We look for the biaxial strain in the (001) plane that gives Ti2SiGe (C2/m) a volume per atom of 15.034 Å³, within 0.020 Å³. Each run is a PET-MAD-S 1.6 calculation in UPET 0.3.1. Runs were possible at a fixed set of settings only. These were -1, 0, +1 and +2 %.

We start at 0 %. The result is 15.187 Å³.

The search tries -1 % next and gets 15.045 Å³. The reason for this choice is simple. The value was too high, and stretching a crystal usually gives it more volume. The target is reached, and the search ends after two runs.